## Volume per atom of K4NiPtH4 (P4/mmm) as a function of strain along [110] under uniaxial stress

At which strain along [110] under uniaxial stress does the volume per atom of K4NiPtH4 (P4/mmm) reach 19.13 Å³, within 0.02 Å³? Calculations with PBEsol in VASP answer this. We can run at -3, -2, -1 and 0 %. No other settings are possible.

The search begins with a run at -1 %, which gives 19.27 Å³. So far the result is too high. Since stretching a crystal usually gives it more volume, the next run uses -2 %. The result is 19.14 Å³. This is close enough to the target of 19.13 Å³. The search is complete.